Using PBEsol in VASP 6.6.1, we look for the biaxial strain in the (001) plane at which the in-plane stress of TiSiO4 (Cmmm) equals −7.806 GPa to within 0.700 GPa. Keep in mind that calculations are available only at -1.5, -0.75, +0.75 and +1.5 %, so the answer has to be one of these settings.

Starting at +0.75 %, we find 3.274 GPa.

So far the result is too high. Recall that more stretching needs more tensile stress. Following that, we try −1.5 % next and obtain −7.325 GPa.

The result lies within the tolerance, and we are done.